Which of 11 crystals of space group C2/m has a formation energy of -0.67 eV/atom, within 0.07 eV/atom? Candidates were calculated one after another with PET-OMAD-S in UPET 0.3.1. Below, the candidates are listed together with their volume per atom, taken from earlier calculations.

| candidate | volume per atom (Å³) |
|---|---|
| Ca6AlAu | 32.072 |
| Zr2Hf5N7 | 11.487 |
| IrRu2 | 13.537 |
| Sr3Hf3Al16 | 20.126 |
| ZrHf3Ti2N6 | 10.809 |
| AgAuPd6Sn4 | 16.864 |
| Na2Ag4S3 | 19.600 |
| Ca6MgAu | 33.194 |
| Ge3SnTe4 | 26.857 |
| Sc6As2S | 19.717 |
| CaMgC2N4 | 12.480 |

Guided by earlier results for crystals of space group C2/m, candidates were chosen on the basis that a larger volume per atom mostly goes with a higher formation energy among them.

1. The first candidate, Sc6As2S, gives a formation energy of -1.16 eV/atom.
2. The result falls short of the target. Moving to a larger volume per atom, we calculated Ge3SnTe4 (26.857 Å³) and obtained -0.14 eV/atom.
3. Being too high, the value calls for a smaller volume per atom. For Sr3Hf3Al16, with 20.126 Å³, the result is -0.16 eV/atom.

With the results in hand and the search rule applied, the wanted crystal is expected to have a volume per atom between 19.717 Å³ and 20.126 Å³. Among the candidates not yet tried, none lies in that range, and the search therefore ends here. The closest value was found for Sc6As2S, namely -1.16 eV/atom.